A screen of crystals that contain aluminium for a given longitudinal speed of sound

This record asks which of 11 crystals that contain aluminium has a longitudinal speed of sound of 5.30 km/s, to within 0.20 km/s. The longitudinal speed of sound is calculated for one candidate at a time with MACE-MPA-0 in MACE 0.3.16.

The mean atomic mass of each candidate is already known and is listed below.

```
candidate         structure  mean atomic mass (u)
Al3GaInN5               R3m                    34
Al3B3Sb2PN3            P31m                    36
Al2Ga2InAs2P3            Cm                    55
BaZrAl4Au4             P4mm                   112
AlAs              NiAs type                    51
Al3CoNiCu                Pm                    44
Al3InSb3As              R3m                    79
AlGaO3                  R3m                    29
AlCuAg2                P3m1                    77
AlCuAg                 Imm2                    66
YAlAu          half-Heusler                   104
```

The choice was guided by earlier results for crystals that contain aluminium: where the mean atomic mass is higher, the longitudinal speed of sound is mostly lower.

1. Starting with BaZrAl4Au4, the calculated longitudinal speed of sound is 3.50 km/s.
2. To bring the value up, a candidate with a lower mean atomic mass is needed. AlCuAg2, whose mean atomic mass is 77 u, gives 4.07 km/s.
3. The value is below the target, so AlAs is chosen for its lower mean atomic mass of 51 u. Its result is 5.29 km/s.

As this is close enough to the target of 5.30 km/s, no further crystals were examined.